A target density among crystals of space group C2/m

The target is a density of 7.572 g/cm³, within 0.200 g/cm³. The candidates are 12 crystals of space group C2/m. Each is calculated in turn with MACE-MPA-0 in MACE.

The table below lists the known mean atomic mass of each candidate.

| candidate | mean atomic mass (u) |
|---|---|
| Ba2CaB2O6 | 39.30 |
| SiGe2SnO8 | 35.00 |
| BaNa2SnO4 | 45.75 |
| Fe2Ni5 | 57.88 |
| CoNiRu2Si8 | 45.37 |
| ZrTa3C4 | 85.26 |
| Li4Mg | 10.41 |
| ZrWSn2S8 | 64.08 |
| Sr4CuAgO8 | 46.42 |
| TaNb3C4 | 63.46 |
| YSc3In2N6 | 44.79 |
| Ba2BiSbO6 | 70.14 |

Earlier results for crystals of space group C2/m show a pattern. Those with a higher mean atomic mass mostly have a higher density. This guides the choice.

The search begins with Ba2CaB2O6. It gives 4.501 g/cm³. The value is too low. We choose Fe2Ni5, whose mean atomic mass is higher, at 57.88 u. It returns 8.555 g/cm³. A linear estimate asks for a mean atomic mass of about 53.37 u. Of the remaining crystals, Sr4CuAgO8 is nearest, with 46.42 u. This gives 5.379 g/cm³. The search ends without a match. The results so far and the search rule place the wanted crystal at a mean atomic mass between 46.42 u and 57.88 u. None of the untried candidates lies in that range. The closest result is that of Fe2Ni5, at 8.555 g/cm³.